This section describes a search for the strain along [001] under uniaxial stress that brings the refractive index at 589 nm of InTe (I4/mcm) to 4.234, within a tolerance of 0.009. All runs used r2SCAN (shifted to the HISS gap) in VASP 6.6.1. Runs could be performed only at 0, +0.8, +1.6 and +2.4 %.

Starting at 0 %, we obtain 4.296. Because the first run was made at an extreme setting and its value came out too high, the search can move in one direction only. With +0.8 %, the result is 4.252. The value approached the target without reaching it, so the next run is further along, at +1.6 %. This yields 4.209. None of the settings reaches the target of 4.234 within the tolerance. It lies between the results for the neighbours +0.8 % and +1.6 %. Of these, +0.8 % is closer, giving 4.252, and a straight line between the two results reaches the target at about +1.13 %.